At which biaxial strain in the (0001) plane does the maximum zone-centre phonon frequency without LO shift of C (R-3m) reach 1608.16 cm⁻¹, within 9.00 cm⁻¹? rev-vdW-DF2 calculations in VASP 6.6.1 answer this. No setting other than -1.6, -0.8, 0, +0.8 and +1.6 % can be run.

At 0 %, the first run yields 1561.56 cm⁻¹.

One run cannot show the direction for a value below the target. A run at +0.8 % is added and gives 1515.32 cm⁻¹.

A straight line through the last two runs reaches the target at about -0.81 %. The nearest available setting, -0.8 %, gives 1608.86 cm⁻¹.

This matches the target within the tolerance. The search ends here, after three runs.